A search among arsenic-doped crystals for a given substitution energy

The goal was to identify which of 9 arsenic-doped crystals has a substitution energy of 1.464 eV to within 0.200 eV. For this purpose, the substitution energy was calculated with r2SCAN+D3(BJ)-ATM in the unnamed plane-wave code, one candidate after another.

Earlier calculations provide the change in volume per atom for each candidate, and these values are collected in the following table.

```
candidate  crystal structure                                                               defect  change in volume (%)
AlAgSeS                  R3m   As-doped, +3% biaxial strain in the (0001) plane, cell of 28 atoms                  0.08
NbS2               CdI2 type                                           As-doped, cell of 27 atoms                  0.14
NbSiC2                P6_3mc                                           As-doped, cell of 32 atoms                  2.98
HgSe                     R3m  As-doped, −1.2% biaxial strain in the (111) plane, cell of 32 atoms                 -0.28
TiO2                    Pnma                                           As-doped, cell of 24 atoms                  5.45
SiO2                P4_2/mnm                                           As-doped, cell of 24 atoms                  4.60
Mo2Te3Se                P3m1                                           As-doped, cell of 24 atoms                 -0.94
Zn2PN3                Cmc2_1                                           As-doped, cell of 36 atoms                  1.62
Mg3Nb6O11              P-3m1                                           As-doped, cell of 40 atoms                  3.42
```

Among arsenic-doped crystals, earlier results indicate that a larger change in volume per atom is mostly accompanied by a higher substitution energy. This relation was used to select the next candidate.

The first candidate, As-doped TiO2, gives a substitution energy of 7.203 eV.

This is above the target, so we turned to a crystal with a smaller change in volume per atom, namely As-doped NbS2 (0.14 %), which gives 1.654 eV.

This crystal is therefore the one sought, and the search ended after two runs.